## Selection by formation energy among crystals that contain barium

Calculations with PBEsol in VASP are used to identify, among 12 crystals that contain barium, a crystal with a formation energy of -0.663 eV/atom, within 0.090 eV/atom. Candidates are taken one at a time. The table below lists the volume per atom of each candidate as obtained in earlier calculations.

```
candidate,volume per atom (Å³)
BaNa4SrCd2Sb4 (Pm),29.7
BaPd3O4 (Cmmm),15.7
BaAgP (P6_3/mmc),25.0
Ba2MgO3 (P-3m1),16.6
BaAuSF (P4/nmm),20.0
Ba3TiAl2O8 (Cm),14.4
BaSrTi2O6 (R3m),12.3
BaMg2BiAs (C2/m),29.7
BaSn2PbO6 (I4mm),14.0
Ba2MgWO6 (Fm-3m),13.1
Ba4TeS3 (Pm-3m),34.5
BaRu2As2 (I4/mmm),20.7
```

Earlier results for crystals that contain barium show that a larger volume per atom mostly goes with a higher formation energy. This tendency guided the choice of candidates. Starting with BaAgP, the calculated value is -0.781 eV/atom. Since the result is too low, BaNa4SrCd2Sb4 is chosen next for its larger volume per atom of 29.7 Å³. Its calculated value is -0.615 eV/atom. This crystal is therefore the one sought.